# Finding the biaxial strain in the (001) plane at which La2ScAlO6 (I4/m) reaches a given minimum direct gap

At which biaxial strain in the (001) plane does the minimum direct gap of La2ScAlO6 (I4/m) reach 3.537 eV, within 0.010 eV? PBEsol calculations in VASP answer this. Calculations are available only at the following settings: -0.8, 0, +0.8 and +1.6 %.

The search begins at 0 %, with a result of 3.454 eV.

The value is too low. With only one run the direction is unknown, so a second run follows at +1.6 %, giving 3.623 eV.

Drawing a straight line through the last two results puts the target near +0.79 %. At +0.8 %, the nearest setting, the value is 3.539 eV.

The value falls inside the tolerance around the target, 3.537 eV, and the search ends.

The table lists each of these runs in sequence.

| strain (%) | minimum direct gap (eV) |
|---|---|
| 0 | 3.454 |
| 1.6 | 3.623 |
| 0.8 | 3.539 |